Tuning the mean nearest-neighbour distance of SiGeSn2 (P-4m2) by biaxial strain in the (001) plane

Which biaxial strain in the (001) plane brings the mean nearest-neighbour distance of SiGeSn2 (P-4m2) to 2.6400 Å, within 0.0020 Å? SevenNet-l3i5 calculations in SevenNet are made at several settings to find out. Runs are available only at 0, +1.2, +2.4 and +3.6 %.

The search starts at +3.6 %, which gives 2.6531 Å. It is known that stretching a crystal usually moves its atoms apart. The value so far being too high, +1.2 % was chosen next and gave 2.6298 Å.

A linear estimate from the last two results puts the target near +2.3 %. The closest setting is +2.4 %, which gives 2.6412 Å. With 2.6412 Å at +2.4 %, the target of 2.6400 Å is met after three runs.

The runs described above are collected below in chronological order.

```
strain (%),mean nearest-neighbour distance (Å)
3.6,2.6531
1.2,2.6298
2.4,2.6412
```